Using PET-MAD-S 1.6 in UPET 0.3.1, we search 8 crystals that contain tantalum for one with a formation energy of -0.920 eV/atom, allowing a deviation of 0.040 eV/atom. Candidates are calculated one at a time.

The table below collects the volume per atom of the candidates, taken from earlier calculations.

```
candidate  structure  volume per atom (Å³)
Ta2NbW3C5         P1                 11.33
HfTaSi2         Pmmm                 16.52
Ta3Ga2        P4/mbm                 16.51
Ti2TaCu3        P3m1                 14.73
Hf2Ta3C5        R-3m                 11.61
TaNb2CN2        P3m1                 11.11
TaW2          I4/mmm                 16.54
TaNbVN3        P-6m2                 10.13
```

The choice of candidate is guided by earlier results for crystals that contain tantalum, in which a larger volume per atom mostly came with a higher formation energy. First, we calculate TaW2. The result is -0.084 eV/atom. Too high. The next choice is Hf2Ta3C5, with a smaller volume per atom of 11.61 Å³, and it yields -0.902 eV/atom. With a result this close to -0.920 eV/atom, this crystal is the answer, found after two runs.